Tuning the distance to the site's neighbours of AlCo (CsCl type) by share of Co replaced by Ru

For AlCo (CsCl type), the share of Co replaced by Ru is varied until the distance to the site's neighbours comes to 2.4705 Å within 0.0020 Å. Method: PBE, program: Quantum ESPRESSO. Only the settings 0, 6.25, 12.5 and 25 % are available for calculation.

A first run at 25 % gives 2.5090 Å.

The first run was made at an end of the available range and gave a value that was too high, so only settings on one side remain. 12.5 % was run next and gave 2.5080 Å.

Further in the same direction, at 6.25 %, a value of 2.5058 Å is found.

Not far enough yet. The next run is at 0 %: 2.4697 Å.

The value is within the tolerance, and the search was stopped here, after four runs.